The target is a strain normal to the plane of 0.27 % (within 0.05 %) for W2MoSi6 (C2/m). Calculations with PBEsol in VASP 6.6.1 locate the required biaxial strain in the (010) plane. Runs are available at -1, -0.5, +0.5 and +1 % and at no intermediate values.

The first run, at −1 %, gives 0.54 %. The value so far is too high. Since a crystal that is stretched in a plane usually gets thinner across it, the next run uses +0.5 % and gives −0.25 %. A straight line through the last two runs reaches the target near −0.49 %. The nearest available setting, −0.5 %, gives 0.26 %. Agreement with the target of 0.27 % is within the tolerance, which concludes the search after three runs.